The biaxial strain in the (001) plane at which the density of Y3ScCu4 (Im-3m) comes to 5.83 g/cm³, within 0.02 g/cm³, is sought. Calculations were performed with r2SCAN in the unnamed code. No settings other than -3, -1.5, 0, +1.5 and +3 % were considered in the calculations.

At 0 %, the first run yields 5.92 g/cm³. The next run used +1.5 %, which gave 5.83 g/cm³. This setting was chosen on the side indicated by physics, since stretching a crystal usually lowers its density and the preceding value was too high. The target of 5.83 g/cm³ is met at +1.5 %, with 5.83 g/cm³, after two runs.